### Finding the pressure that gives HfWSe5 (I4mm) a chosen volume per atom

I want to find the pressure at which HfWSe5 (I4mm) has a volume per atom of 38.582 Å³, within 0.200 Å³. For this I use PBE in GPAW 26.7.0. My calculations are limited to the following settings: 0, 1, 2 and 3 GPa.

Starting at 3 GPa, I find 37.384 Å³. So far the result is too low, and I know that pressure lowers the volume per atom. That points me to 2 GPa. It gives 38.678 Å³. That is within the tolerance, so I stop here.